Searching among crystals that contain calcium for a wanted cohesive energy

We search 8 crystals that contain calcium for a cohesive energy of 4.110 eV/atom, within 0.080 eV/atom, running Hartree-Fock in VASP for one candidate at a time. These calculations start from structures that had already been relaxed with r2SCAN. For each candidate, the mean atomic mass is known in advance:

```
candidate    structure  mean atomic mass (u)
Cs2Ca2AsP         P4mm                 75.31
Ca2CdO3          P-3m1                 40.09
Ca2SiO4         I4/mmm                 24.61
CaBiAsO6          P312                 46.66
CaF2              Pnnm                 26.02
CaF2          P6_3/mmc                 26.02
BaCaO4            Cmmm                 40.23
CaSe       zinc blende                 59.52
```

Earlier results for crystals that contain calcium show that those with a higher mean atomic mass mostly have a lower cohesive energy. We use this to guide the choice.

The calculation for Cs2Ca2AsP, our first candidate, gives a cohesive energy of 1.638 eV/atom. Because the result is too low, CaF2 (Pnnm) is calculated next. Its mean atomic mass of 26.02 u is lower, and it yields 4.152 eV/atom. This crystal meets the target, and the search ends after two runs.